## Adjusting strain along [100] under uniaxial stress to reach a target volume per atom in Ta2FeRuPb4O12 (I4/mmm)

This section reports on a search for the strain along [100] under uniaxial stress at which Ta2FeRuPb4O12 (I4/mmm) attains a volume per atom of 12.69 Å³, with a tolerance of 0.01 Å³. All runs use PBEsol in the unnamed code. The available settings are limited to -3, -2, -1 and 0 %, and calculations at intermediate values are not possible.

The initial run was made at 0 % and produced 12.73 Å³. The value obtained so far is too high. Since stretching a crystal usually gives it more volume, the next run was made at -2 %, which gives 12.65 Å³. On a straight-line estimate through the last two results, the target lies at about -1.0 %. The next run was therefore made at -1 %, the nearest possible setting, and gave 12.69 Å³. The result is within the tolerance, so no further runs are required.

The table below gives the complete record of runs, arranged in the order in which they were made.

| strain (%) | volume per atom (Å³) |
|---|---|
| 0 | 12.73 |
| -2 | 12.65 |
| -1 | 12.69 |